### GeSnSe2 (single layer): setting the minimum direct gap by biaxial strain in its plane

This section looks for the biaxial strain in its plane that brings the minimum direct gap of GeSnSe2 (single layer) to 0.959 eV within 0.040 eV. Each run is an LDA calculation in GPAW 26.7.0. Runs can only be done at the following settings: 0, +1.5, +3 and +4.5 %.

The first setting is 0 %, which gives 0.839 eV.
The first run used the setting at one end of the range, and its result was too low. That leaves only the settings on one side, so the next run uses +3 %, which gives 1.075 eV.
Drawing a straight line through the last two results, the target lies near +1.5 %. The nearest available setting, +1.5 %, gives 1.025 eV.
Between 0 % and +1.5 % there is no further setting to try, and neither of them lands within the tolerance of the target. Of the two, +1.5 % comes closest with 1.025 eV. If we draw a straight line between the results, 0.959 eV is reached at about +1.0 %.